The aim is to find, among 10 crystals that contain carbon, a crystal whose density equals 3.385 g/cm³ to within 0.200 g/cm³. Candidates are evaluated successively by PBE calculations with CP2K. The following table gives the known mean atomic mass for all candidates.

```
candidate	mean atomic mass (u)
NbMoCN (Pmm2)	54
Mg3NiC4 (Immm)	22
LuNiC2 (Amm2)	64
TiC2O6 (C2)	19
CO2 (P3_121)	15
ZrNb3WC5 (R3m)	61
ZrNbCN (P4/mmm)	53
Re6SiGeC2 (P4/mmm)	124
GeC3 (P-4m2)	27
TiTaC2 (Pmm2)	63
```

As earlier results for crystals that contain carbon show, candidates whose mean atomic mass is higher usually have a density that is higher as well. The search is steered by this trend. Calculation of the density of ZrNbCN, the first candidate, gives 7.457 g/cm³. This result is too high, so a crystal with a lower mean atomic mass is chosen next: TiC2O6, with a mean atomic mass of 19 u. It gives 3.039 g/cm³. Drawing a straight line through the last two points, the target corresponds to a mean atomic mass near 22 u. Of those left, Mg3NiC4 is closest at 22 u, and its result is 3.357 g/cm³. Accordingly, this is the crystal in question, and the search ends here.